Which biaxial strain in the (111) plane brings the isotopically pure lattice thermal conductivity at 300 K of Mg3NF3 (Pm-3m) to 17.2 W/(m K), within 0.2 W/(m K)? PET-OMAD-S calculations in UPET are made at several settings to find out. Runs are available only at -1.2, 0, +1.2 and +2.4 %.

The first run, at 0 %, gives 19.4 W/(m K). The value is above the target. To find the direction, a second run is made at -1.2 %, giving 19.5 W/(m K).

That step led away from the target, so the search turns to +1.2 % and obtains 17.2 W/(m K). The target is reached at +1.2 %, with 17.2 W/(m K). In total, three runs were needed.